Target: a density of 5.22 g/cm³ for Co2NiRuSi8 (Pmmm), within 0.01 g/cm³. Setting varied: biaxial strain in the (001) plane. Method: PBEsol in VASP. Only the settings -0.75, 0, +0.75 and +1.5 % can be used here, so any value in between has to be judged from these runs.

Starting at -0.75 %, we obtain 5.32 g/cm³. The current value is too high, and stretching a crystal usually lowers its density. This points to 0 % as the next setting. The run gives 5.28 g/cm³. The last change helped but fell short. Pushing on to +0.75 % yields 5.25 g/cm³. A linear estimate from the last two runs puts the target near +1.50 %. We run at +1.5 %, the closest available setting, and get 5.22 g/cm³. That meets the target within the tolerance, which ends the search after four runs.